The question is which of 8 point defects in crystals that contain germanium has a substitution energy of 3.677 eV. A tolerance of 0.100 eV is allowed. Each candidate is calculated one at a time with r2SCAN+D3(BJ)-ATM in the unnamed plane-wave code.

From earlier calculations we have the following changes in volume per atom.

| candidate | crystal structure | defect | change in volume (%) |
|---|---|---|---|
| Si3Ge2C | Cm | B-doped, cell of 36 atoms | -2.657 |
| ZrGeO4 | P4/nbm | Bi-doped, cell of 24 atoms | 5.580 |
| Mg2GeO4 | spinel | Bi-doped, cell of 56 atoms | 2.878 |
| SiGe5N8 | Pm | Bi-doped, cell of 28 atoms | 4.194 |
| MgGeP2 | I-42d | Au-doped, cell of 40 atoms | -0.759 |
| Sc2Ge2O7 | C2/m | In-doped, cell of 33 atoms | 3.312 |
| ZnGeSb2 | I-42d | Sn-doped, cell of 32 atoms | -0.101 |
| Si2GeSnC2 | Imm2 | Ga-doped, cell of 30 atoms | 0.800 |

For point defects in crystals that contain germanium, changes in volume per atom and substitution energies mostly rise together in earlier results. So a larger change in volume per atom points to a higher substitution energy. The choice follows this rule.

We start with Bi-doped ZrGeO4. The result is 3.926 eV.

Too high. The next candidate needs a smaller change in volume per atom. We take Bi-doped SiGe5N8, at 4.194 %. The result is 5.165 eV.

Bi-doped SiGe5N8 breaks the rule of thumb. Its result moved away from the target. The change in volume per atom does not settle the matter alone. We keep searching. Since the value lies above the target, Bi-doped Mg2GeO4 follows, with its smaller change in volume per atom of 2.878 %. It yields 3.546 eV.

A straight line through the last two results puts the target at a change in volume per atom of about 2.984 %. Among those left, In-doped Sc2Ge2O7 comes nearest, at 3.312 %. It gives 3.677 eV.

This matches the target of 3.677 eV. The crystal sought is found after four runs.